# Looking through films with (11-20) faces that contain sulfur for a given ionisation energy

I want to find which of 12 films with (11-20) faces that contain sulfur has an ionisation energy of 4.777 eV, within 0.060 eV. I calculate the ionisation energy one candidate at a time with LDA in CP2K. Before these calculations I relaxed the structures with r2SCAN.

From earlier calculations I already have the band gap for every candidate, listed below.

| candidate | crystal structure | film | band gap (eV) |
|---|---|---|---|
| MnZnS2(11-20) | P3m1 | 7.7 Å | 0.7 |
| Mg3Se2S(11-20) | P3m1 | 4.1 Å | 2.7 |
| Cd3SeS2(11-20) | P-3m1 | 3.9 Å | 0.9 |
| La2SO2(11-20) | P-3m1 | 8.0 Å | 2.3 |
| CdPb4Te4S(11-20) | R3m | 4.4 Å | 1.1 |
| Pb5Se2S3(11-20) | R-3m | 4.2 Å | 1.5 |
| MgS2(11-20) | R-3m | 5.9 Å | 0.8 |
| ScTlS2(11-20) | P6_3/mmc | 3.7 Å | 2.4 |
| Sn2Pb3Se4S(11-20) | R3m | 8.5 Å | 0.9 |
| CdPbSeS(11-20) | R3m | 4.0 Å | 1.6 |
| Zn2Cd2HgS5(11-20) | R3m | 6.0 Å | 1.8 |
| ZnS(11-20) | R3m | 3.8 Å | 3.0 |

For films with (11-20) faces that contain sulfur, earlier results suggest that the ionisation energy is mostly higher when the band gap is larger. I pick the next candidate with this in mind.

I start with Pb5Se2S3(11-20), which gives 4.995 eV. Too high, so I move to a smaller band gap and pick CdPb4Te4S(11-20) (1.1 eV). The result is 5.068 eV. The result for CdPb4Te4S(11-20) moved away from the target, against the rule of thumb, so the band gap is not all that counts. I continue the search. To bring the value down I go to a smaller band gap: MgS2(11-20) at 0.8 eV gives 4.793 eV. So this is the one, found after three runs.